Among films with (010) faces that contain nitrogen, a crystal with the wanted band gap

Among 12 films with (010) faces that contain nitrogen, the aim is to find a crystal with a band gap of 1.21 eV, within 0.09 eV. The calculations use PBEsol in VASP and treat one candidate at a time. Earlier calculations give the following mean nearest-neighbour distance for each of the candidates.

```
candidate       crystal structure                    film  mean nearest-neighbour distance (Å)
HfTiN2(010)                  Pmmn                   6.6 Å                               2.1080
VW2CN2(010)                  Amm2                   5.7 Å                               2.0427
Y2ScAlN4(010)                C2/m                   8.1 Å                               2.0892
Sr2CN2Cl2(010)               C2/m                   4.2 Å                               2.0446
Al3AsPN(010)                 Imm2                   3.7 Å                               2.0884
ScAlN2(010)                  C2/m                   6.0 Å                               1.9404
Ge2N2O(010)                    Cc                   8.1 Å                               1.7957
Na2LiN3O6(010)               Imm2                  10.3 Å                               1.5212
ZrTaN2(010)                  C2/m                   4.6 Å                               2.0638
GaInN2(010)                    Cm                  10.1 Å                               1.9587
Hf2CN(010)                   Pmmn                   9.1 Å                               2.1911
ScGaIn2N4(010)                  –  9 Å, Ga at the surface                               2.1949
```

Since earlier results for films with (010) faces that contain nitrogen show that those with a larger mean nearest-neighbour distance mostly have a smaller band gap, the mean nearest-neighbour distance of each candidate offered a guide to where its band gap would lie.

The search starts with ZrTaN2(010), which gives a band gap of 0.00 eV. This is too low, so a crystal with a smaller mean nearest-neighbour distance is next: Ge2N2O(010), whose mean nearest-neighbour distance is 1.7957 Å. It gives 1.79 eV. A straight line through the last two results puts the target at a mean nearest-neighbour distance of about 1.8826 Å. Of the candidates left, ScAlN2(010) comes nearest (1.9404 Å), and it gives 1.23 eV. This matches the target of 1.21 eV, so the search stops with this crystal.